## Adjusting the pressure to reach a target volume per atom in SiGeO4 (Cmmm)

A value of the pressure is looked for at which the volume per atom of SiGeO4 (Cmmm) lies within 0.010 Å³ of 8.572 Å³. The calculations are done in SIESTA with PBEsol+D3. Runs are restricted to a fixed set of settings, namely 0, 1.5, 3 and 6 GPa.

First, the calculation is run at 0 GPa, giving 8.675 Å³.

So far the result is too high. It is known that pressure lowers the volume per atom. Accordingly, 3 GPa is tried next, and 8.574 Å³ is obtained.

The target is therefore met within the tolerance, and the search ends here after two runs.